Screening crystals of space group P6/mmm by volume per atom

Which of 15 crystals of space group P6/mmm has a volume per atom of 13.35 Å³, within 0.80 Å³? We calculate the volume per atom for one candidate at a time, with SevenNet-0 in SevenNet 0.13.0. We already know the mean atomic mass for each candidate:

```
candidate  mean atomic mass (u)
MnB2                      25.52
CaPd5                     95.36
BaGa5                     80.99
FeGe                      64.24
MgB2                      15.31
MgCo6Ge6                  62.59
LaPd5                    111.83
AlB2                      16.20
YRh5                     100.58
NbFe6Sn6                  87.71
In2Bi                    146.21
SrLaCu10                  71.83
Sb                       121.76
SrAu5                    178.75
RhPb                     155.06
```

Earlier data on crystals of space group P6/mmm show a trend. Those with a higher mean atomic mass mostly also have a larger volume per atom. We let this trend guide the search.

We start with MgB2. The result is 9.61 Å³.

The result lies below the target. The next candidate needs a higher mean atomic mass. We take MnB2 (25.52 u) and get 7.48 Å³.

The rule of thumb fails for MnB2. Its value moves the wrong way. The mean atomic mass explains only part of the trend. The search continues. We need a higher value, so we move to a higher mean atomic mass. SrLaCu10 has 71.83 u and gives 15.89 Å³.

The linear estimate gives a mean atomic mass of about 57.84 u. Of the crystals left, MgCo6Ge6 lies nearest, at 62.59 u. We get 13.19 Å³.

This is the crystal we are looking for, so the search ends.